At which biaxial strain in the (001) plane does the band gap of Li2CdSiO4 (C2/m) reach 2.19 eV, within 0.01 eV? We answer this with PBE calculations in CP2K 2026.2. In this exercise, calculations are limited to -2.4, -1.2, 0, +1.2 and +2.4 %.

Our first run is at 0 %. The result is 2.16 eV.

This value is below the target. With only one point, the direction is not yet clear, so we try +1.2 % next and get 2.19 eV. This is within the tolerance, so the search ends here.